We are looking among 11 crystals that contain vanadium for one with a Young's modulus of 331 GPa, to within 20 GPa. Each candidate is calculated separately with LDA in VASP.

Earlier calculations give the volume per atom for each candidate, as listed below.

```
candidate        volume per atom (Å³)
VC (rock salt)                   8.57
VO2 (fluorite)                   8.41
VMn (CsCl type)                 11.12
VGaO4 (Cmcm)                    11.15
VRu (CsCl type)                 12.85
HfVSi2 (Pmmm)                   14.46
TiV2B6 (R-3m)                    7.73
VWO4 (Cmmm)                     10.10
V3Al3N8 (P-6)                   12.17
TaV2W3 (Cmmm)                   14.81
Ta2VN3 (P-6)                    10.34
```

Earlier results for crystals that contain vanadium show that those with a larger volume per atom mostly have a lower Young's modulus. We use this to guide the choice among the candidates.

The first candidate is VWO4. Its Young's modulus comes out as 358 GPa. Too high. The next candidate is Ta2VN3, with a larger volume per atom of 10.34 Å³, and it gives 466 GPa. This goes against our rule of thumb: Ta2VN3 took us away from the target. So the volume per atom is only a rough guide, and the search goes on. To bring the value down we choose a larger volume per atom: V3Al3N8 has 12.17 Å³ and gives 120 GPa. Drawing a straight line through the last two points, we expect the target near a volume per atom of 11.05 Å³. So we take VMn (11.12 Å³) and get 339 GPa. That is close enough to 331 GPa, and this crystal is the one we were after.